# Finding a crystal with a chosen band gap among crystals that contain tin

Out of 10 crystals that contain tin, I looked for one with a band gap of 1.71 eV, within 0.08 eV. Each candidate was calculated in turn using vdW-DF2 in SIESTA. Prior to the calculations reported here, each structure was relaxed with PBEsol. For each candidate, the known mean atomic mass is shown in the table below.

```
candidate   structure  mean atomic mass (u)
TiSnPb2O6      P4/mmm                  67.7
HfSn3Se8         Cmmm                  97.2
MgSnO3         Pca2_1                  38.2
Zn2HgSn            Cm                 112.5
SrSn2PbO6       I-42m                  62.8
Ga2HgSn            Cm                 114.7
SiGe2SnO8        C2/m                  35.0
HfNbSnPbO6      F-43m                  69.3
ZrHfSnPbO6      F-43m                  69.2
AlInSn4O2       P-6m2                  81.1
```

Among crystals that contain tin, previous results show that the band gap is mostly smaller where the mean atomic mass is higher, so the choice was guided by the mean atomic mass.

1. First, HfNbSnPbO6 was calculated, and the result is 0.00 eV.
2. Since the result is too low, I moved to MgSnO3, whose mean atomic mass is lower at 38.2 u, and this gives 1.72 eV.

This is within the tolerance, so this crystal is the one that was being looked for.